# The minimum direct gap of MgO (Pm-3n) as a function of biaxial strain in the (001) plane: work so far

The question for MgO (Pm-3n) is at which biaxial strain in the (001) plane its minimum direct gap reaches 3.10 eV, within 0.01 eV. We answer it with LAK calculations in VASP 6.6.1. Before these calculations, the structures had already been relaxed with PBE. The setup allows runs at -3, -2, -1 and 0 % only, and nothing in between.

A first run at −1 % yields 3.19 eV. This is too high. A single run says nothing about which way the value moves, so we tried −3 % as well and got 3.10 eV. This lies close enough to the target value of 3.10 eV, so no further runs are needed.